The question is at which biaxial strain in the (0001) plane the volume per atom of SnSb2Te2Se2 (R-3m) reaches 28.952 Å³, within 0.030 Å³. I answer it with r2SCAN calculations in VASP. The protocol allows runs at -1.6, -0.8, 0, +0.8 and +1.6 % and at no other settings.

The first run, at 0 %, gives 28.617 Å³. The result so far is too low. Since stretching a crystal usually gives it more volume, I move to +0.8 %, which gives 28.796 Å³. Drawing a straight line through the last two runs puts the target at roughly +1.50 %. I take +1.6 %, the nearest available, and get 28.969 Å³. This meets the target of 28.952 Å³: at +1.6 %, the value is 28.969 Å³. The search took three runs.